## Biaxial strain in the (0001) plane and the mean nearest-neighbour distance of YSc5N6 (P-3m1)

The target was a mean nearest-neighbour distance of 2.288 Å, within 0.003 Å, for YSc5N6 (P-3m1), to be reached by choosing the biaxial strain in the (0001) plane. The calculations were done with PET-OMAD-S in UPET 0.3.1. Runs were possible only at -2.4, -1.2, 0, +1.2 and +2.4 %.

At 0 %, the first result was 2.259 Å. At this point the result was too low. It is known that stretching a crystal usually moves its atoms apart, so the search moved to +1.2 %. This gave 2.273 Å. A linear estimate from the last two runs put the target at about +2.5 %, so the next run was at +2.4 %, the closest setting available. It gave 2.288 Å. The target of 2.288 Å was reached at +2.4 %, with 2.288 Å, after three runs.